We are looking among 11 crystals that contain aluminium for one with a band gap of 0.72 eV, give or take 0.10 eV. Candidates are calculated one by one with revPBE+D3(BJ) in VASP. Structural relaxation was done separately and earlier, with PBEsol.

Each candidate's mean atomic mass is known beforehand and is listed here.

| candidate | structure | mean atomic mass (u) |
|---|---|---|
| AlAs | wurtzite | 51 |
| AlGa2InSe6 | R3 | 76 |
| AlGa5As6 | P31m | 69 |
| AlGa2As2N | Pm | 55 |
| Li2AlAuAs2 | R3m | 65 |
| GaAlN2 | P3m1 | 31 |
| Al5As3P2 | Cm | 42 |
| AlIn3P4 | I-42m | 62 |
| AlGa4As5 | Imm2 | 68 |
| AlCu | C2/m | 45 |
| AlGa2N3 | Pm | 35 |

For crystals that contain aluminium, earlier results point to a trend: as the mean atomic mass goes up, the band gap mostly goes down. So a higher mean atomic mass suggests a smaller band gap, and we pick accordingly.

For the first candidate, AlAs, the band gap is 1.81 eV. That is too high, so we move to a crystal with a higher mean atomic mass: AlGa4As5, at 68 u. It gives 0.76 eV. This crystal fits the requirement, which wraps up the search after two runs.